The aim of this search is to find which of 15 crystals that contain zirconium has an elastic constant C33 of 162.7 GPa, within 10.0 GPa. The elastic constant C33 is calculated with PET-OMAD-S in UPET 0.3.1 for one candidate at a time.

Earlier calculations give the formation energy for each candidate, as shown in the following table.

| candidate | structure | formation energy (eV/atom) |
|---|---|---|
| ZrNbC | R3m | -0.584 |
| CaZrPN | R3m | -1.377 |
| ZrAu2 | I4/mmm | -0.642 |
| Zr3Ta2MoC6 | P3m1 | -0.735 |
| Zr2HfC3 | I4/mmm | -0.957 |
| Zr2NbC2N | P-3m1 | -1.242 |
| Zr2Al3Ga3 | I-4m2 | -0.526 |
| ZrBe12 | I4/mmm | -0.168 |
| Zr2Ta3Si2C3 | R3m | -0.678 |
| Zr2Ti3Nb | P-6m2 | 0.096 |
| ZrHfNb2N4 | P-6m2 | -1.628 |
| Zr2TiN3 | I4/mmm | -1.917 |
| ZrHfN2 | P-6m2 | -1.927 |
| Ba2ZrTiTe6 | P-3m1 | -1.128 |
| ZrNb2Si2N5 | R3m | -0.928 |

Earlier results suggest a useful rule for crystals that contain zirconium: where the formation energy is higher, the elastic constant C33 is mostly lower. The search followed this rule in choosing candidates.

The first candidate is ZrHfNb2N4, and its elastic constant C33 comes out as 455.7 GPa. Since the result lies above the target, the next candidate should have a higher formation energy. This is ZrBe12, with -0.168 eV/atom, and its calculation gives 249.0 GPa. With the result too high, Zr2Ti3Nb is chosen next for its higher formation energy of 0.096 eV/atom. It gives 162.6 GPa. The result agrees with the target of 162.7 GPa within the tolerance, and the search among the crystals ends here.